Exercise: which of 8 crystals of space group P4_32_12 has a band gap on the k-point mesh of 0.6 eV, within 0.1 eV? The band gap on the k-point mesh is calculated one candidate at a time with PBE+U in VASP. Gaps under 0.1 eV are given as zero. For each candidate, the volume per atom from earlier calculations is:

| candidate | volume per atom (Å³) |
|---|---|
| Mn2Tl2O3 | 17.49 |
| Li2Co2O3 | 10.56 |
| Ba2EuGe2 | 33.20 |
| Na2Mn2O3 | 14.21 |
| Tl2Co2O3 | 15.96 |
| K2Ni2O3 | 15.19 |
| Li2Fe2O3 | 11.05 |
| Mn2Ag2O3 | 15.99 |

Earlier results for crystals of space group P4_32_12 show that those with a larger volume per atom mostly have a smaller band gap on the k-point mesh. This guides the choice of the next candidate.

We begin with Li2Fe2O3 and obtain 1.6 eV. The value exceeds the target, so the choice moves to a larger volume per atom. Mn2Ag2O3 (15.99 Å³) gives 0.6 eV. At 0.6 eV, Mn2Ag2O3 fulfils the condition, and the search is complete after two runs.